The task is to determine at which biaxial strain in the (001) plane the minimum direct gap of LaYAl2O6 (I-42m) comes to 3.67 eV within 0.01 eV. Each run is a PBE calculation in Quantum ESPRESSO. We start from structures that had already been relaxed with PBEsol. Runs are available only at -0.8, 0, +0.8 and +1.6 %, and no intermediate settings may be used.

We begin at 0 % and obtain 3.71 eV. The value is above the target. Since one run alone does not show the direction, we try +1.6 % next and obtain 3.85 eV. If the last two results are joined by a straight line, the target falls at about -0.46 %. We calculate at -0.8 %, the available setting nearest to it, and get 3.64 eV. No available setting meets the tolerance. The target of 3.67 eV lies between the results for the neighbouring settings -0.8 % and 0 %, but both miss it by too much. Of the two, -0.8 % comes closest, giving 3.64 eV, and a straight-line interpolation between them places the target at about -0.46 %.